Calculations with r2SCAN in VASP, performed for one candidate at a time, were used to find which of 11 crystals that contain nitrogen has a density of 3.04 g/cm³, within 0.40 g/cm³.

The table below lists the known mean atomic mass of each candidate.

| candidate | structure | mean atomic mass (u) |
|---|---|---|
| B4AsN3 | Cm | 20 |
| AlGa2N3 | Cmc2_1 | 35 |
| Al3B3PN5 | P3m1 | 18 |
| Sc2C3N6 | C2/m | 19 |
| Sc3AlGa3N7 | Cm | 34 |
| ZrHfMoN3 | I4mm | 68 |
| HfTa5N6 | P-6m2 | 97 |
| YSc5N6 | P-3m1 | 33 |
| TaSeN | P2_1/c | 91 |
| HfTa5N6 | P-62m | 97 |
| Si3Sn3N8 | P-6 | 39 |

Among crystals that contain nitrogen, a higher mean atomic mass has mostly gone with a higher density in earlier results. The search was guided by this relation. For TaSeN, the first candidate, the calculated density is 10.36 g/cm³. Being too high, the value calls for a lower mean atomic mass. For AlGa2N3, with 35 u, the result is 5.21 g/cm³. With the value above the target, we turned to Al3B3PN5, whose mean atomic mass is lower at 18 u, giving 3.11 g/cm³. No other candidates were needed, because this crystal meets the target of 3.04 g/cm³ within the tolerance.